Calculations with PBEsol in the unnamed plane-wave code were used to find the strain along [0001] under uniaxial stress giving Ti3GeO8 (P312) a minimum direct gap of 3.612 eV, within 0.005 eV. Only the settings -4.5, -3, -1.5 and 0 % were available for the runs.

At 0 %, the first run gave 3.565 eV.
After the first run at an extreme setting gave a value that was too low, the search was limited to settings on one side. The result for -1.5 % was 3.610 eV.
This was within the tolerance, and the search ended after two runs.